Among 8 crystals of space group P6_3mc, one with a volume per atom of 10.846 Å³ is sought. The tolerance is 0.800 Å³. Calculations run one by one with GPAW 26.7.0 and r2SCAN+D3(BJ).

The following table lists each candidate with its mean atomic mass.

| candidate | mean atomic mass (u) |
|---|---|
| In2TeSe | 109.1 |
| SnO2 | 50.2 |
| SiC | 20.0 |
| BiTeCl | 124.0 |
| GaSe | 74.3 |
| SnSe2 | 92.2 |
| SnS2 | 60.9 |
| SnTe2 | 124.6 |

For crystals of space group P6_3mc, the mean atomic mass and the volume per atom tend to rise together. A higher mean atomic mass usually means a larger volume per atom. The search uses this pattern.

Candidate one is BiTeCl. The calculated value is 32.867 Å³. The value is too high. The search moves to a lower mean atomic mass. For SiC, with 20.0 u, the result is 10.294 Å³. This result meets the target of 10.846 Å³. The search ends with this crystal.